**Tuning the electron affinity of CuCl2 (C2/m) through the number of layers**

This search looks for the number of layers at which the electron affinity of CuCl2 (C2/m) equals 6.36 eV, with a tolerance of 0.01 eV. The calculations are done with r2SCAN+D3(BJ) in VASP. Only the settings 1, 2, 3 and 4 layers can be computed.

Starting at 4 layers, the calculation returns 6.40 eV.

A value too high at the extreme setting leaves settings on one side only. Of these, 2 layers comes next. Its result is 6.36 eV. The search ends here, after two runs. The result is within the tolerance.